### The band gap of CF4 (C2/c) as a function of biaxial strain in the (100) plane: locating a target value

We look for the biaxial strain in the (100) plane that brings the band gap of CF4 (C2/c) to 11.33 eV, allowing a tolerance of 0.01 eV. The calculations use LDA in GPAW. Note for reference: the atomic positions and cells were relaxed with HSE06+D3 before these calculations were run. Calculations are available only at -3, -2, -1 and 0 %, so the answer has to be one of these settings.

The first run, at 0 %, gives 11.44 eV.

The first run used a setting at the end of the available range, and its result was too high. Only settings on one side therefore remain, and the next to try is -1 %, which gives 11.33 eV. Since this is within the tolerance of the target value, the search is complete after two runs.